Among 9 crystals of space group Pmm2, a crystal with a formation energy of 0.14 eV/atom ± 0.02 eV/atom is sought. Candidates are calculated one by one with LDA in VASP. For each candidate, the mean nearest-neighbour distance from earlier calculations is as follows.

| candidate | mean nearest-neighbour distance (Å) |
|---|---|
| Hf2TiTaO8 | 2.0046 |
| HfTa3Si4 | 2.6443 |
| WMoN2 | 2.1522 |
| Be2Cd2SeS3 | 2.2750 |
| ZrNbSiGe | 2.6349 |
| ZrNb3Si4 | 2.5955 |
| ZnPbTeSe | 2.6722 |
| Ge2SnAs | 2.7463 |
| Nb3Al2Mo3 | 2.5583 |

For crystals of space group Pmm2, earlier results indicate that the formation energy is mostly higher when the mean nearest-neighbour distance is larger. This is used to select candidates.

ZrNbSiGe is taken first. Result: -0.50 eV/atom. This is too low, so a crystal with a larger mean nearest-neighbour distance is next: Ge2SnAs, with a mean nearest-neighbour distance of 2.7463 Å. It gives 0.14 eV/atom. This meets the target within the tolerance, and the search among the crystals ends here.